Target: a density of states near the Fermi level of 0.68 states/eV per atom, within 0.01 states/eV per atom, for HfMoN2 (P-6m2). Setting varied: thickness of a film with (11-20) faces. Method: PBEsol in VASP. Calculations are available only at 4.4, 5.9, 7.3 and 8.8 Å.

Starting at 7.3 Å, the value is 0.55 states/eV per atom.

The value lies below the target. With one point the direction is unknown, so a second run follows at 4.4 Å, giving 0.68 states/eV per atom. This is within the tolerance, so the search ends.